The aim was a density of 8.907 g/cm³ for TaNbP2 (Pc), with a tolerance of 0.020 g/cm³, reached by varying the biaxial strain in the (001) plane. All runs were done in VASP at the PBEsol level. Runs were available for -1.5, -0.75, 0, +0.75 and +1.5 %, and only for these.

The first run, at +1.5 %, gave 8.835 g/cm³. The result up to this point was too low, and stretching a crystal usually lowers its density. The search accordingly moved to 0 %, where the value was 8.992 g/cm³.

From the last two runs, a linear estimate placed the target near +0.81 %. Since +0.75 % was the closest available setting, it was used, giving 8.914 g/cm³. This lay close enough to 8.907 g/cm³, and the search was ended after three runs.

Every run mentioned above appears in the table that follows, ordered as it was carried out.

```
strain (%)  density (g/cm³)
1.5                   8.835
0                     8.992
0.75                  8.914
```